Here I determine, with PBEsol calculations in GPAW, the biaxial strain in the (001) plane at which BAs (zinc blende) has a volume per atom of 13.878 Å³ within 0.040 Å³. Only the settings -1.5, 0, +1.5 and +3 % can be calculated here.

The run at +3 % comes first and gives 14.202 Å³.

The value so far is too high. Since stretching a crystal usually gives it more volume, I moved to +1.5 %, which gave 13.904 Å³.

This result is within the tolerance, which ends the search after two runs.